We ask what pressure brings the mean nearest-neighbour distance of Cd2TeSe (P3m1) to 2.6249 Å, allowing a deviation of 0.0050 Å. The answer is sought through calculations with PBEsol in SIESTA 5.4.2. At our disposal are runs at the settings 0, 2, 4 and 8 GPa and at no others, and it is within this set that the answer has to be found.

Starting at 0 GPa, one obtains 2.6874 Å. It is known that pressure usually brings the atoms closer together. With the current value too high, this fixes the side on which the search must continue, and the run with 4 GPa returned 2.6271 Å. With this value inside the tolerance, the search comes to an end.